# Searching crystals of three elements for a target band gap

Goal: a band gap of 2.5 eV ± 0.2 eV among 12 crystals of three elements. Candidates are calculated one by one (HSE03, VASP 6.6.1). The crystal structures were relaxed beforehand with PBE. Candidates with their known mean atomic mass:

```
candidate	structure	mean atomic mass (u)
KGaF4	I-4m2	31
Hg2SeS	P3m1	128
GeSnO4	P2	43
ZnSiN2	R3m	30
HfTiN2	P4/mmm	64
Au4SeS	Amm2	150
LaScO3	P3m1	46
TaBiSe4	I4_1/a	118
ZrTiO4	P4/nbm	34
YPS4	I-4	41
ScInN2	Pmmn	47
HfWO5	Pmm2	63
```

In earlier results for crystals of three elements, mean atomic masses and band gaps mostly move in opposite directions, a higher mean atomic mass going with a smaller band gap. This guides the choice.

First: LaScO3, giving 4.8 eV. The result is too high. HfTiN2, with the higher mean atomic mass of 64 u, follows and gives 0.0 eV. Below the target, so a lower mean atomic mass is needed: ScInN2, at 47 u, gives 2.5 eV. This matches 2.5 eV within the tolerance, so this crystal is the one looked for.